At which strain along [001] under uniaxial stress does the density of Mg3Zn2O5 (C2/m) reach 4.92 g/cm³, to within 0.01 g/cm³? Calculations with PBEsol in VASP 6.6.1 answer the question. The available runs cover -3, -1.5, 0, +1.5 and +3 % and nothing in between.

A first run at 0 % returns 4.96 g/cm³. It is known that stretching a crystal usually lowers its density. With the current value too high, the search moves to +1.5 % and obtains 4.92 g/cm³. The value meets the target of 4.92 g/cm³ within the tolerance. The search is complete after two runs.